## Biaxial strain in the (001) plane and the in-plane stress of W2TeO9 (P4/mmm)

At which biaxial strain in the (001) plane does the in-plane stress of W2TeO9 (P4/mmm) reach −13.5 GPa, within 1.0 GPa? Calculations with PET-OMAD-S in UPET answer this. The available settings are -2, -1, +1 and +2 %. No others can be used.

The search begins at −1 %, with a result of −6.0 GPa. The value so far is too high. It is known that more stretching needs more tensile stress. The next run therefore used −2 % and gave −12.9 GPa. This meets the target of −13.5 GPa within the tolerance. The search ends after two runs.